Looking among crystals that contain hafnium for a given band gap

Among 10 crystals that contain hafnium, I want the one whose band gap comes to 1.26 eV within 0.20 eV. The band gap is calculated with HSE06@PBE in GPAW, candidate by candidate. Before these calculations I had relaxed all crystal structures with PBE.

Known mean atomic mass of each candidate:

```
candidate          structure  mean atomic mass (u)
HfSiO4                  Cmmm                  45.1
CsLaZrHfO6                Cm                  63.8
BaHfS3      cubic perovskite                  82.4
HfCd2PbO6               I4/m                  70.7
HfGe5N8                F-43m                  46.7
ZrHfO4                  P2/c                  55.6
Hf2SiPbO8                 P2                  60.0
ZrHfSe4               P4/nbm                  97.6
ZrHf3O8                I-42m                  62.9
CsRbHfF6                P3m1                  56.8
```

Earlier results for crystals that contain hafnium show that those with a higher mean atomic mass mostly have a smaller band gap. I use this to choose the next candidate.

Run 1 is BaHfS3, giving 1.65 eV.

Too high. I switch to a higher mean atomic mass, choosing ZrHfSe4 at 97.6 u: 1.26 eV.

This crystal meets the target of 1.26 eV, and the search is over.